Calculations with r2SCAN in VASP are used to find the biaxial strain in the (110) plane at which the volume per atom of GaP (zinc blende) comes to 20.51 Å³, within 0.02 Å³. Runs are possible at -0.5, 0, +0.5 and +1 %, and not at any setting in between.

The result of the first run, at 0 %, is 20.22 Å³. It is known that stretching a crystal usually gives it more volume. As the value obtained so far is too low, the search moves to +1 %, and the result there is 20.52 Å³. This is close enough to the target to fall within the tolerance, and the search finishes with two runs. An interpolation between the runs places the exact value of 20.51 Å³ at about +0.967 %.